Among 12 crystals that contain nickel, the search is for a crystal with a density of 8.87 g/cm³, allowing 0.10 g/cm³. Each candidate's density is computed in turn with PBE in VASP.

The table below gives the known mean atomic mass of every candidate.

```
candidate        structure  mean atomic mass (u)
NiPtSiGe              P4mm                    89
TiNiPt2Si4              Pm                    76
MnCoNi6               C2/m                    58
NiPt5SiGe2              Pm                   134
Ni4SiSn              P-6m2                    64
NiPd2MoGe2           P-4m2                    85
MnFeCoNi              P2/m                    57
NiAgRu2               P4mm                    92
Fe4Co2NiPt            C2/m                    74
ErNiSb        half-Heusler                   116
Co2Ni2RuSi10          R-3m                    41
Ni3PtSi2Ge2           P4mm                    72
```

The choice of candidates is guided by a trend seen in earlier results for crystals that contain nickel, in which a higher mean atomic mass is mostly accompanied by a higher density. Beginning with NiPtSiGe, the density is found to be 10.37 g/cm³. The result exceeds the target, and the search turns to a lower mean atomic mass. The choice is Ni3PtSi2Ge2, at 72 u, which yields 8.87 g/cm³. That matches the target of 8.87 g/cm³, so this crystal is the one being looked for.